Sought: which of 12 crystals that contain silver has a formation energy of 0.66 eV/atom, within 0.04 eV/atom. The formation energy is calculated with PBEsol in GPAW, one candidate at a time.

The candidates and their volume per atom, taken from earlier calculations:

```
candidate           volume per atom (Å³)
Na2AgSbBr6 (Fm-3m)                 32.92
ZnCuAgSiS4 (I-4)                   18.92
AgGeB (P6_3/mmc)                   14.81
Li2InAg (F-43m)                    17.03
LiAgPd2 (Heusler)                  14.74
AgBC (P6_3/mmc)                    10.00
AgRu (Cmmm)                        15.12
CuAg3Ru4 (R-3m)                    14.28
CuAgHgSiS4 (I-4)                   20.28
Ag3Sn (I4/mmm)                     18.18
Na4AlAgSn2 (C2/m)                  25.95
AgAuSb3 (C2)                       24.18
```

Among crystals that contain silver, a larger volume per atom has mostly gone with a lower formation energy in earlier results. The choice is guided by this.

Na4AlAgSn2 is calculated first. Its formation energy comes out as -0.14 eV/atom.

Below target, so the next candidate has a smaller volume per atom: AgRu at 15.12 Å³, giving 0.64 eV/atom.

This crystal matches the target, so the search is stopped. Total: two runs.